**Searching crystals that contain aluminium for a target formation energy**

The search asks which of 11 crystals that contain aluminium has a formation energy of -2.29 eV/atom, within 0.10 eV/atom. The formation energy is calculated with PBE in ABINIT 10.8.3, one candidate at a time. Values of the volume per atom for all candidates, taken from earlier calculations, appear in the following table.

| candidate | structure | volume per atom (Å³) |
|---|---|---|
| InAlSb2 | P3m1 | 33.189 |
| AlP | zinc blende | 20.894 |
| LuAl2GaO6 | R3 | 10.232 |
| AlCu2Ru | F-43m | 12.949 |
| TaAl | CsCl type | 16.755 |
| TiAl2PbO6 | I-42m | 10.387 |
| RbKAl2Ge2O8 | P3 | 16.257 |
| InAlN2 | R3m | 13.256 |
| Ba2TaAlO6 | P4/mmm | 13.153 |
| AlP | P6_3/mmc | 19.871 |
| TaAl3 | I4/mmm | 15.925 |

Among crystals that contain aluminium, earlier results indicate that a larger volume per atom mostly goes with a higher formation energy, so the search was steered by the volume per atom of each candidate.

A first calculation, for LuAl2GaO6, returns -2.75 eV/atom. Since the value lies below the target, the search moves to a larger volume per atom and takes AlCu2Ru (12.949 Å³), which yields -0.16 eV/atom. From a straight line through the previous two points, the target should correspond to a volume per atom of about 10.715 Å³. The candidate nearest to this is TiAl2PbO6, with 10.387 Å³, which gives -2.32 eV/atom. With this the search ended, since this crystal meets the target of -2.29 eV/atom, after three runs in total.